At what pressure does the density of CaOsSeO2 (P4/mmm) reach 6.893 g/cm³, within 0.040 g/cm³? Calculations with PBE in SIESTA answer this question. Only the settings 0, 3, 6, 9 and 12 GPa can be computed.

The search starts at 0 GPa, where the value is 6.712 g/cm³. At this stage the value is too low. Because pressure raises the density, the search moves to 6 GPa. The result is 7.079 g/cm³.

By a linear estimate, the target lies at about 3.0 GPa. The closest setting we can use is 3 GPa, which gives 6.901 g/cm³. With this result the target is met within the tolerance. In total the search took three runs.